Among 12 crystals that contain sulfur, I looked for one with a bulk modulus of 51 GPa (within 1 GPa), calculating the candidates one after another with Stillinger-Weber in LAMMPS 22 Jul 2025. The candidates and their volumes per atom, as obtained in earlier calculations, are as follows:

| candidate | structure | volume per atom (Å³) |
|---|---|---|
| Zn4Te2SeS | Pmm2 | 24.935 |
| Zn5Te2SeS2 | C222 | 23.960 |
| Hg4TeSeS2 | Pmm2 | 27.795 |
| Cd4Te2SeS | P3m1 | 29.931 |
| Cd8Te4Se3S | P3m1 | 30.328 |
| Cd2TeS | R3m | 29.126 |
| Cd7Se2S5 | R3m | 25.625 |
| Cd3Hg3SeS5 | Cm | 25.452 |
| Hg5SeS4 | Cm | 25.695 |
| Cd6Te2SeS3 | P3m1 | 28.105 |
| ZnCd7TeSe3S4 | Pm | 26.320 |
| Hg7Se6S | Imm2 | 27.690 |

Since earlier results for crystals that contain sulfur show that a larger volume per atom mostly comes with a lower bulk modulus, that relation is used to decide which candidate to try.

The first candidate is ZnCd7TeSe3S4, and its bulk modulus comes out at 58 GPa. That is too high, so the next candidate should have a volume per atom that is larger: Hg4TeSeS2, with 27.795 Å³. It gives 56 GPa. The result is too high, so a crystal whose volume per atom is larger comes next. That is Cd2TeS (29.126 Å³), which gives 49 GPa. The last two results, joined by a straight line, suggest a volume per atom of about 28.746 Å³. That makes Cd6Te2SeS3 the next choice, with 28.105 Å³, and it returns 51 GPa. Cd6Te2SeS3 meets the target with 51 GPa, after four runs.